### Locating a target mean nearest-neighbour distance within a set of crystals that contain arsenic

Calculations with VASP 6.6.1 at the PBEsol level were carried out candidate by candidate to find which of 14 crystals that contain arsenic has a mean nearest-neighbour distance of 1.6043 Å within 0.0300 Å.

The mean atomic mass of each candidate, which was already known, is listed in the following table.

| candidate | mean atomic mass (u) |
|---|---|
| Sc2GaAsN4 (Pm) | 36.3 |
| CsZn4AsN2 (P4/mmm) | 62.2 |
| CdGeAsP (Cc) | 72.7 |
| In4AsPN2 (I-42m) | 74.1 |
| AlB2AsN2 (Cm) | 25.3 |
| Mg2In4SbAs (Cc) | 88.1 |
| CuAg2AsSe4 (I-4) | 83.8 |
| Ga4B2SbAsP4 (C222) | 51.8 |
| MgSnAs2 (I-42d) | 73.2 |
| GaIn3As3P (Pm) | 83.7 |
| In6SbAs4P (Cm) | 95.1 |
| IrAsSe (P2_13) | 115.4 |
| Al2InAs2N (Imm2) | 55.4 |
| AlIn2As3 (Imm2) | 80.2 |

Since earlier results for crystals that contain arsenic show that a higher mean atomic mass mostly goes with a larger mean nearest-neighbour distance, the candidates are chosen with this in mind.

1. We began with Sc2GaAsN4, whose mean nearest-neighbour distance comes out as 1.9408 Å.
2. The value lies above the target, and the next candidate, AlB2AsN2, has a lower mean atomic mass of 25.3 u. It yields 1.6240 Å.

With this result, the search has found the crystal it was looking for, after two runs.